I search for the strain along [100] under uniaxial stress that brings the transverse strain of Al3P2N (C222) to 0.682 % ± 0.070 %, calculating with MACE-MPA-0 in MACE 0.3.16. Runs are available at -2, -1, +1 and +2 % and at no other settings.

At +1 %, the result is -0.341 %. Result so far: too low. It is known that a crystal that is stretched in one direction usually shrinks across it, which points to -1 %. That run gives 0.343 %. Fitting a straight line to the last two runs, I expect the target near -2.0 %. The run at -2 %, the nearest option, gives 0.693 %. The value is close enough to 0.682 %, so I end the search after three runs.